Pressure as a handle on the lattice parameter b of NiPdSiGe (Pmm2)

Let's find, for NiPdSiGe (Pmm2), the pressure at which the lattice parameter b is 3.305 Å, allowing 0.003 Å either way. The calculations are done with PET-OMat-S in UPET. The runs available to us cover 0, 1.5, 3 and 4.5 GPa, and nothing in between.

Our first run is at 0 GPa, and it returns 3.327 Å. With the value too high, and given that pressure usually shortens the lattice parameters, the next setting to try is 3 GPa. It gives 3.300 Å.

Since 0 GPa and 3 GPa fall on opposite sides of the target, 1.5 GPa, which sits between them, is next. It gives 3.313 Å. So the search ends without a hit. 1.5 GPa and 3 GPa are neighbours, and 3.305 Å falls between their results, but neither is within the tolerance. The closer one is 3 GPa, at 3.300 Å. A straight line between the two reaches 3.305 Å at about 2.4 GPa.